What biaxial strain in the (001) plane puts the density of GeO2 (rutile) at 5.93 g/cm³? Within 0.02 g/cm³ is good enough. We try settings one by one with PBEsol in GPAW 26.7.0. Runs are possible at -2, -1, 0, +1 and +2 %. That's the full list.

Let's begin at +1 %. We get 6.02 g/cm³. The last value was too high. We know stretching a crystal usually lowers its density. That tells us the side to search. +2 % is next, and it gives 5.94 g/cm³. This one is within the tolerance. So we are finished. It took two runs.